The aim here is to find the strain along [001] under uniaxial stress for which AlCuPt2 (P4/mmm) has a maximum zone-centre phonon frequency without LO shift of 260.90 cm⁻¹, within 0.60 cm⁻¹, using LDA calculations in SIESTA. Runs are limited to 0, +1.2, +2.4 and +3.6 %, and no intermediate settings are available.

The initial calculation at 0 % yields 272.87 cm⁻¹. A value that is too high at the outermost setting leaves only one direction for the search. The next run therefore used +1.2 %, and the value obtained was 269.23 cm⁻¹. Drawing a straight line through the two most recent points gives about +3.9 % for the target. The closest setting we can use is +3.6 %, and it yields 260.50 cm⁻¹. This lies within the tolerance, and the search is complete after three runs in total.